To find the share of Al replaced by Co that gives Al (fcc) a density of 2.7 g/cm³ within 0.3 g/cm³, I ran a series of PBEsol calculations with Quantum ESPRESSO. I could run the calculations only at the following settings: 0, 25, 50 and 100 %.

I began at 100 %, which gave 9.4 g/cm³. Since the first result, taken at the outermost setting, was too high, only one direction was left to explore. The next run used 50 % and returned 6.3 g/cm³. The change was in the right direction but too small. A run at 25 % gave 4.4 g/cm³. From a straight line through the previous two runs, I estimated about 3 %. The nearest setting available was 0 %, where the value came out as 2.8 g/cm³. This is within the tolerance, so the search ended there after four runs.

For reference, every run mentioned in this article appears in the table below, in the sequence in which it was made.

| share replaced (%) | density (g/cm³) |
|---|---|
| 100 | 9.4 |
| 50 | 6.3 |
| 25 | 4.4 |
| 0 | 2.8 |